A crystal with a minimum direct gap of 3.024 eV, within 0.090 eV, was sought among 15 crystals that contain aluminium. The minimum direct gap was calculated for one candidate after another with PBEsol in Quantum ESPRESSO 7.5. Listed below is the formation energy of each candidate, taken from earlier calculations.

| candidate | structure | formation energy (eV/atom) |
|---|---|---|
| TaAlO4 | P-4m2 | −2.81 |
| Al2Ga4As3P3 | P3m1 | −0.39 |
| LaAl2Ga5O12 | R3 | −2.34 |
| Sc2Al3InN6 | P-3m1 | −1.27 |
| Al4SbAs3 | Cm | −0.34 |
| LiZrAlPd | F-43m | −0.65 |
| Sc2AlN3 | Immm | −1.78 |
| ScAl2InS6 | Cm | −1.13 |
| Al3B2AsP4 | R3m | −0.17 |
| AlGa3AsP3 | P3m1 | −0.41 |
| Sc3Al3Ga2N8 | Cmm2 | −1.29 |
| YAl6GaN8 | C2/m | −1.16 |
| Y2AlGaO6 | P-6m2 | −3.07 |
| Al3AsP2 | P3m1 | −0.52 |
| Al3InAs4 | P-43m | −0.37 |

Among crystals that contain aluminium, earlier results indicate that the minimum direct gap is mostly smaller where the formation energy is higher. This served as a guide in the search.

A value of 3.292 eV was obtained for Y2AlGaO6, the first candidate. The result exceeded the target, and LaAl2Ga5O12, whose formation energy was −2.34 eV/atom, was chosen for its higher formation energy. It gave 2.723 eV. From a straight line through the last two results, a formation energy of about −2.73 eV/atom would be needed. TaAlO4, with −2.81 eV/atom, is the closest of those left and gave 3.054 eV. This crystal is therefore the one that was looked for, and the search was ended there.